The question here is the strain along [001] under uniaxial stress at which Sc3InN4 (Cmmm) attains a volume per atom of 11.90 Å³, within 0.01 Å³, and it is answered by calculations with SevenNet-0 in SevenNet. Runs could be performed at -2, -1, 0, +1 and +2 % and at no other settings.

The search begins at 0 %, which gives 11.80 Å³.

The value so far was too low. Since stretching a crystal usually gives it more volume, the next run moved to +2 %, which gave 11.90 Å³.

That result is within the tolerance, and no further runs were needed.